Sought is the biaxial strain in its plane at which W2Se3S (single layer) has a band gap of 1.82 eV, within 0.04 eV. Calculations with HSE06@PBE in GPAW are used. The crystal structures were relaxed with PBE before these calculations. Calculations can be carried out only at 0, +1.2, +2.4 and +4.8 %.

Starting at 0 %, the result is 2.14 eV. With the end of the range already tried and found too high, the remaining settings all lay on one side. Of these, +1.2 % was chosen next. It gave 2.00 eV. The linear estimate based on the last two runs is +2.7 %. Taking the nearest available setting, +2.4 %, yields 1.81 eV. This is within the tolerance, and the search ends.